# Matching a wanted volume per atom within a set of crystals that contain copper

Among 12 crystals that contain copper, we look for one with a volume per atom of 12.306 Å³, to within 0.700 Å³. Calculations use SevenNet-l3i5 in SevenNet 0.13.0, one candidate per run. Below, each candidate appears with its mean atomic mass, which is already known.

\begin{tabular}{lrr}
\hline
candidate & structure & mean atomic mass (u) \\
\hline
LaCuSO & P4/nmm & 62.63 \\
Al2CoCuRu2 & Cmmm & 63.10 \\
Zn2CuO3 & Imm2 & 40.38 \\
GaCuHg2S4 & I-4 & 82.84 \\
LiZr4CuS8 & F-43m & 49.42 \\
CdCu2SnTe4 & I-42m & 108.58 \\
AlCuAg2 & Pmm2 & 76.57 \\
CdCu2SnTe4 & Ama2 & 108.58 \\
Ti2CuPt & P4/mmm & 88.59 \\
AlCu2IN2 & I-4m2 & 51.50 \\
CuCrO2 & C2/m & 36.88 \\
CdCuO2 & R3m & 51.99 \\
\hline
\end{tabular}

The choice is guided by earlier results for crystals that contain copper, where a higher mean atomic mass mostly went along with a larger volume per atom.

Candidate one: AlCu2IN2. Result: 13.767 Å³. That result is too high, so a crystal with a lower mean atomic mass comes next: LiZr4CuS8, whose mean atomic mass is 49.42 u. It gives 20.871 Å³. The rule of thumb fails for LiZr4CuS8, whose result moved away from the target. The mean atomic mass alone does not settle it, so we keep going. To lower the result, we choose a lower mean atomic mass. The candidate CuCrO2 (36.88 u) gives 11.480 Å³. Drawing a straight line through the two latest results gives a mean atomic mass of about 37.98 u. We take Zn2CuO3, at 40.38 u the closest of those left, and get 12.228 Å³. This crystal meets the target, and the search ends after four runs.